Which of 14 germanium-doped crystals has a maximum gap near the Fermi level of 3.098 eV, within 0.090 eV? The maximum gap near the Fermi level is calculated with PBE in the unnamed plane-wave code, one candidate at a time.

For reference, the distance to the site's neighbours of each candidate, known from previous calculations, is tabulated here.

\begin{tabular}{lrrr}
\hline
candidate & crystal structure & defect & mean distance to neighbours (Å) \\
\hline
AlGaInN3 & Cm & Ge-doped, cell of 36 atoms & 1.925 \\
Al7InAs2P6 & C2 & Ge-doped, cell of 32 atoms & 2.483 \\
Al5Sb2As2P & Cm & Ge-doped, cell of 30 atoms & 2.490 \\
AlGa3O6 & R3 & Ge-doped, cell of 40 atoms & 2.062 \\
In2O3 & R-3c & Ge-doped, cell of 30 atoms & 2.003 \\
Ga3InS6 & R3 & Ge-doped, cell of 40 atoms & 2.558 \\
KSbO3 & R-3 & Ge-doped, cell of 40 atoms & 1.945 \\
GaInN2 & R-3m & Ge-doped, cell of 28 atoms & 2.111 \\
CaSb2O6 & P-31m & Ge-doped, cell of 72 atoms & 1.934 \\
Al4SbAsP2 & Pm & Ge-doped, cell of 32 atoms & 2.459 \\
ZnSiN2 & Pna2\_1 & Ge-doped, cell of 32 atoms & 1.864 \\
InAlN2 & P3m1 & Ge-doped, +1.5\% biaxial strain in the (0001) plane, cell of 36 atoms & 1.917 \\
SiSn & R3m & Ge-doped, cell of 30 atoms & 2.672 \\
BAs & zinc blende & Ge-doped, cell of 54 atoms & 2.337 \\
\hline
\end{tabular}

Among germanium-doped crystals, earlier results indicate that a larger distance to the site's neighbours mostly goes with a smaller maximum gap near the Fermi level. The choice of candidates was guided by this.

1. For Ge-doped AlGaInN3, taken first, the maximum gap near the Fermi level is found to be 1.254 eV.
2. Below target, hence a candidate with a smaller distance to the site's neighbours: Ge-doped ZnSiN2 (distance to the site's neighbours 1.864 Å) gives 3.047 eV.

With this result the search ends, since this crystal is the one being looked for.